We seek, among 8 crystals that contain tungsten, a crystal with an elastic constant C11 of 136.40 GPa. A deviation of 4.00 GPa is accepted. Each candidate is calculated separately with PBE+D3(BJ), using the unnamed plane-wave code.

For each candidate, the formation energy has already been calculated. We collect these values here.

```
candidate  structure  formation energy (eV/atom)
WMoSe4         P-6m2                     -0.6202
ZrWTe2S2       P-6m2                     -0.7918
WMoO4          P-6m2                     -1.8926
WSeS           P-3m1                     -0.7511
WMoS4          P-6m2                     -0.9884
WMoTe4         P-6m2                     -0.1661
NbWTeS3         P3m1                     -0.8087
NbWSeS3         P3m1                     -0.9637
```

Earlier results for crystals that contain tungsten show a pattern. Those with a higher formation energy mostly have a lower elastic constant C11. This guides the choice of candidates. We begin with WMoO4. The result is 504.56 GPa. This is too high. The next candidate should have a higher formation energy. We take WMoSe4, with a formation energy of -0.6202 eV/atom. It gives 193.49 GPa. The result lies above the target. We therefore turn to a crystal with a higher formation energy: WMoTe4, at -0.1661 eV/atom. Its value is 138.81 GPa. This is the crystal we were looking for.